# Step by step: reaching a chosen maximum atomic spin moment in Co4NiPtRu2 (P2/m) by changing the biaxial strain in the (010) plane

Our question is simple to state: what biaxial strain in the (010) plane brings the maximum atomic spin moment of Co4NiPtRu2 (P2/m) to 1.67 μB, to within 0.01 μB? Calculations with PBE in VASP 6.6.1 will tell us. Runs are available at -3, -1.5, 0, +1.5 and +3 % and at no other settings.

A first calculation at 0 % yields 1.74 μB.

That is too high. With one run we cannot yet tell which way to go, so we try −1.5 % next and get 1.66 μB. This is within the tolerance of the target, so the search ends here after two runs.